The aim is to find the biaxial strain in the (001) plane giving Y2Sc3N5 (C2/m) an in-plane stress of -5.20 GPa, accurate to 0.70 GPa. Each run is a PBE calculation in GPAW 26.7.0. The set of possible runs is fixed: -1.5, -0.75, +0.75 and +1.5 %.

A first calculation at +0.75 % yields 2.91 GPa. So far the result is too high, and we know that more stretching needs more tensile stress. That points to -1.5 % as the next setting. It gives -6.43 GPa. Between -1.5 % and +0.75 % the result crosses the target, so we run at -0.75 %, which sits between the two. This yields -3.10 GPa. Between the neighbouring settings -1.5 % and -0.75 % the result crosses -5.20 GPa, but neither run is within the tolerance, so no available setting will do. The closest result is -6.43 GPa, from -1.5 %. A linear estimate places the target at about -1.22 %.

For reference, all runs are set out here in chronological order.

```
strain (%)  in-plane stress (GPa)
0.75                         2.91
-1.5                        -6.43
-0.75                       -3.10
```